**Candidates for a target maximum zone-centre phonon frequency without LO shift among crystals that contain lutetium**

The search covers 12 crystals that contain lutetium. Target: a maximum zone-centre phonon frequency without LO shift of 632.43 cm⁻¹, tolerance 10.00 cm⁻¹. Each candidate is calculated separately with SevenNet-0 in SevenNet 0.13.0. The table below gives the mean atomic mass of every candidate, which is known beforehand.

```
candidate       structure  mean atomic mass (u)
LaLuMgO4             I4mm                 57.45
LuGaO3                R-3                 58.54
LuGaAg2O4            C2/m                 65.55
LaLuSc2O6          P4/mmm                 49.98
Lu2YAlO6             I4/m                 56.18
LuSc2AlO6              R3                 38.79
LuSc3Al2Ga2O12         R3                 34.76
LuFeAg2O4            C2/m                 63.82
LaLuTi2O6           I-42m                 50.56
Lu2Ge2O5            P-3m1                 63.91
LaLuAl2O6             R32                 46.38
LuPb2AsS6          P4/mmm                 85.67
```

Earlier results for crystals that contain lutetium show that a higher mean atomic mass mostly goes with a lower maximum zone-centre phonon frequency without LO shift. This guides the choice among crystals that contain lutetium. Candidate 1: LuFeAg2O4. Result: 601.57 cm⁻¹. To raise the value, a crystal with a lower mean atomic mass is taken: LuGaO3, at 58.54 u. Its result is 625.95 cm⁻¹. This crystal is the one sought. The search is complete.